Searching crystals of space group I4/m for a wanted value of maximum zone-centre phonon frequency without LO shift

The exercise asked which of 10 crystals of space group I4/m had a maximum zone-centre phonon frequency without LO shift of 850.75 cm⁻¹, within 30.00 cm⁻¹. The maximum zone-centre phonon frequency without LO shift was calculated with PBE in the unnamed plane-wave code, one candidate at a time.

Each candidate's mean nearest-neighbour distance had been calculated earlier. The values were as follows.

| candidate | mean nearest-neighbour distance (Å) |
|---|---|
| Mg2ZrTiO6 | 2.03 |
| In2Te5 | 2.89 |
| MgCd2WO6 | 2.02 |
| Ba2CaWO6 | 2.15 |
| Tl2Te5 | 2.96 |
| TaSn2SbO6 | 2.15 |
| La2AlRuO6 | 2.04 |
| Ga2Te5 | 2.73 |
| Sr2MgWO6 | 2.09 |
| Sr2TaSbO6 | 2.15 |

The choice was guided by earlier results for crystals of space group I4/m: among them, a larger mean nearest-neighbour distance mostly came with a lower maximum zone-centre phonon frequency without LO shift. The search started with TaSn2SbO6. Its maximum zone-centre phonon frequency without LO shift was 730.23 cm⁻¹. Since the value was below the target, the search moved to a smaller mean nearest-neighbour distance with MgCd2WO6, at 2.02 Å, which gave 838.54 cm⁻¹. The value was close enough to 850.75 cm⁻¹, and the search stopped with this crystal.